# Selecting from crystals that contain oxygen by effective electron mass

Given 8 crystals that contain oxygen, we look for one whose effective electron mass equals 0.6 mₑ within 0.1 mₑ, calculating candidates one by one with PBEsol+D3 in SIESTA. The geometries used here come from an earlier relaxation with PBE. Values of band gap for the candidates, known from earlier calculations, are given in the table.

| candidate | structure | band gap (eV) |
|---|---|---|
| SnO2 | Pa-3 | 0.45 |
| MgCO3 | Pnma | 4.40 |
| MgIn4CdO8 | F-43m | 1.20 |
| BaSrIn2O5 | Cc | 1.00 |
| Mg2ZnCdO4 | P3m1 | 0.72 |
| LiBiO3 | R-3c | 0.41 |
| CaCO3 | Pnma | 4.58 |
| Mg4Zn3O7 | R3m | 2.26 |

The choice is guided by a trend seen in earlier results for crystals that contain oxygen: a larger band gap mostly comes with a larger effective electron mass.

The first candidate is MgIn4CdO8. Its effective electron mass comes out as 0.2 mₑ. This is too low, so a crystal with a larger band gap is tried next: Mg4Zn3O7, whose band gap is 2.26 eV. It gives 0.3 mₑ. The result falls short of the target. We therefore choose MgCO3, whose band gap is larger (4.40 eV), and obtain 1.8 mₑ. After three runs, the interval for band gap has narrowed to 2.26 eV to 4.40 eV. This follows from the results and from the rule used to choose each candidate. Since no untried candidate lies in the interval, no further run is made. The closest value found was 0.3 mₑ, obtained for Mg4Zn3O7.